### Finding the strain along [11-20] under uniaxial stress that gives SiC (R3m) the wanted volume per atom

Target: a volume per atom of 10.61 Å³ for SiC (R3m), within 0.02 Å³, to be reached by adjusting the strain along [11-20] under uniaxial stress. Runs use PET-OMat-S in UPET. Runs are possible only at -3, -1.5, 0, +1.5 and +3 %.

A first calculation at 0 % yields 10.49 Å³.

Current result too low, and stretching a crystal usually gives it more volume, so the search moves to +1.5 %. Result: 10.60 Å³.

Close enough to 10.61 Å³, and the search stops here.